### The density of states near the Fermi level across crystals of space group P-4m2 and how to locate a target value

Using the unnamed code with PBE, we calculate the density of states near the Fermi level of one candidate at a time until one of the 8 crystals of space group P-4m2 comes within 0.1 states/eV per atom of 0.6 states/eV per atom.

The following table gives the volume per atom for each candidate, as obtained in earlier calculations.

<table>
<tr><th>candidate</th><th>volume per atom (Å³)</th></tr>
<tr><td>Sc2Fe3Ru3C2</td><td>12.5</td></tr>
<tr><td>La2GaNiSb4</td><td>25.6</td></tr>
<tr><td>TaCo3Rh3W</td><td>13.3</td></tr>
<tr><td>GeSn3</td><td>33.4</td></tr>
<tr><td>Ti3C2F</td><td>11.7</td></tr>
<tr><td>Sc2Co3Ru3C2</td><td>12.4</td></tr>
<tr><td>Ni3Ag3Sn2</td><td>16.0</td></tr>
<tr><td>FeNi3PtRu3</td><td>12.7</td></tr>
</table>

Among crystals of space group P-4m2, a larger volume per atom has mostly gone with a lower density of states near the Fermi level in earlier results. This tells us where to look first.

We start with Ti3C2F. Its density of states near the Fermi level is 0.8 states/eV per atom.

Since we are above the target, we move to a larger volume per atom. The candidate is Ni3Ag3Sn2 (16.0 Å³), and it gives 0.6 states/eV per atom.

This result agrees with 0.6 states/eV per atom within the tolerance, and the search ends with this crystal after two runs.